# Finding the pressure that gives LaCuS2 (P2_1/c) a chosen band gap

We look for the pressure at which LaCuS2 (P2_1/c) has a band gap of 1.034 eV, within 0.020 eV, using PBEsol in Quantum ESPRESSO 7.5. Only the settings 0, 4, 8 and 16 GPa are available for runs.

Starting at 16 GPa, we get 0.848 eV. An extreme setting was used first, and the result was too low. The remaining candidates all lie on one side of it. Next is 8 GPa, with a result of 1.043 eV. This meets the target of 1.034 eV within the tolerance, so no further runs are needed. In total the search took two runs. An interpolation between the runs puts the exact value of 1.034 eV at about 8.37 GPa.